The target is a volume per atom of 21.09 Å³, within 0.40 Å³, among 8 crystals of space group I-42d. Calculations with N12 in VASP were done for one candidate at a time. The following table lists the known mean atomic mass of each candidate.

<table>
<tr><th>candidate</th><th>mean atomic mass (u)</th></tr>
<tr><td>ZnSnP2</td><td>61.5</td></tr>
<tr><td>MgGeBi2</td><td>128.7</td></tr>
<tr><td>AgGaS2</td><td>60.4</td></tr>
<tr><td>MgGeSb2</td><td>85.1</td></tr>
<tr><td>Cd2SeS</td><td>84.0</td></tr>
<tr><td>GaAgSe2</td><td>83.9</td></tr>
<tr><td>MgGeAs2</td><td>61.7</td></tr>
<tr><td>AlInP2</td><td>50.9</td></tr>
</table>

Previous results indicate that, for crystals of space group I-42d, those with a higher mean atomic mass tend to have a larger volume per atom as well. I used this to select the candidates.

The calculation for MgGeAs2, the first candidate, gives 24.22 Å³.

Since the result is too high, I moved to AgGaS2, whose mean atomic mass is lower at 60.4 u, and this gives 21.03 Å³.

As this falls within the tolerance, this crystal is the one sought, and no further crystals were examined.